# Biaxial strain in the (001) plane needed for a given volume per atom in WMoO6 (P2_1)

At which biaxial strain in the (001) plane does the volume per atom of WMoO6 (P2_1) reach 14.671 Å³, within 0.100 Å³? Calculations with SevenNet-0 in SevenNet answer this. Calculations can be done for -2, -1, 0 and +2 % and for no other setting.

We start at 0 %. The result is 14.460 Å³. The current value is too low. The next setting follows from physics, because stretching a crystal usually gives it more volume. We choose +2 %. It yields 14.980 Å³. The target of 14.671 Å³ lies between the results for 0 % and +2 %. Neither result is within the tolerance. The closer one is 0 %, with 14.460 Å³. A straight line between the two results reaches the target at about +0.8 %.